### Searching crystals that contain germanium for a chosen minimum direct gap

The aim is to find, among 11 crystals that contain germanium, a crystal with a minimum direct gap of 3.0 eV, allowing 0.1 eV. Calculations with r2SCAN in the unnamed plane-wave code are done for one candidate after another. The crystal structures entering these calculations had been relaxed with PBEsol in a prior step. The known mean atomic mass of each candidate is shown below.

```json
[
  {"candidate": "ScGe2Sb3Te4Se4", "structure": "Cm", "mean atomic mass (u)": 98.70},
  {"candidate": "MgGeN2", "structure": "R-3m", "mean atomic mass (u)": 31.24},
  {"candidate": "SiGe5N8", "structure": "Pm", "mean atomic mass (u)": 35.95},
  {"candidate": "HfGeN2", "structure": "R3m", "mean atomic mass (u)": 69.78},
  {"candidate": "Zr2Hf2GeO10", "structure": "R-3m", "mean atomic mass (u)": 51.47},
  {"candidate": "GeSn2N4", "structure": "Pm", "mean atomic mass (u)": 52.30},
  {"candidate": "MgCdGeSnO6", "structure": "R3", "mean atomic mass (u)": 42.40},
  {"candidate": "GeSnSeS", "structure": "R3m", "mean atomic mass (u)": 75.59},
  {"candidate": "Hf4Ti2SiGeO16", "structure": "P-4m2", "mean atomic mass (u)": 48.60},
  {"candidate": "SiGe3", "structure": "C2/m", "mean atomic mass (u)": 61.49},
  {"candidate": "Hf2GeN4", "structure": "Pm", "mean atomic mass (u)": 69.38}
]
```

Earlier results for crystals that contain germanium show that those with a higher mean atomic mass mostly have a smaller minimum direct gap. This trend guides the choice among the candidates.

A first calculation on Hf4Ti2SiGeO16 yields 4.4 eV. Being above the target, this result leads us to HfGeN2, which has a higher mean atomic mass of 69.78 u. The calculation returns 1.7 eV. A linear estimate from the last two results suggests a mean atomic mass near 59.58 u. The closest remaining candidate is SiGe3, with 61.49 u, which yields 0.3 eV. The value for SiGe3 went away from the target rather than toward it. Clearly the mean atomic mass is not the whole story, and the search continues. As the value is too low, the next candidate should have a lower mean atomic mass. For Zr2Hf2GeO10, with 51.47 u, the calculation gives 3.0 eV. The search thus ends with this crystal, which matches the target of 3.0 eV within the tolerance. In total it took four runs.